We look for the pressure at which SnPbSeS (Amm2) has a lattice parameter c of 11.2728 Å. A result within 0.0500 Å of this counts as a match. All runs use PET-OMat-S in UPET. It helps to know from the start that runs are possible only at 0, 2, 4 and 6 GPa and at no setting in between.

The search starts at 4 GPa, where the result is 11.4329 Å. At this point the result is too high. Here a basic fact helps us: pressure usually shortens the lattice parameters. Following it, we choose 6 GPa for the next run and obtain 11.2566 Å. This is close enough to the target of 11.2728 Å, so the search ends after two runs. Interpolating between our results, we find that the value would be exactly 11.2728 Å at about 5.82 GPa.